**Locating a target median optical transition energy among crystals of space group I4/mmm**

Suppose we need a crystal with a median optical transition energy of 8.952 eV, within 0.200 eV, from a set of 10 crystals of space group I4/mmm. Calculations with PBEsol in VASP are done for one candidate after another.

The table below lists the minimum direct gap of each candidate, taken from earlier calculations.

| candidate | minimum direct gap (eV) |
|---|---|
| CaTa2Bi2O9 | 2.560 |
| Pb3Te2Se | 0.304 |
| MgSn2SeS2 | 0.320 |
| MgPb2SeS2 | 1.061 |
| Ti3Bi4O12 | 2.378 |
| Ca2GeO4 | 3.746 |
| Ta2PbBi2O9 | 2.692 |
| MgGe2SeS2 | 0.416 |
| Ba3PdO4 | 2.158 |
| BaTa2Bi2O9 | 2.436 |

In earlier results for crystals of space group I4/mmm, the minimum direct gap and the median optical transition energy mostly rise together, those with a larger minimum direct gap having a higher median optical transition energy. We follow this trend in choosing. Starting with MgPb2SeS2, we obtain 3.270 eV. Since the result is too low, we move to Ca2GeO4, whose minimum direct gap of 3.746 eV is larger. Its result is 8.896 eV. This is the crystal we wanted, and the search ended after two runs.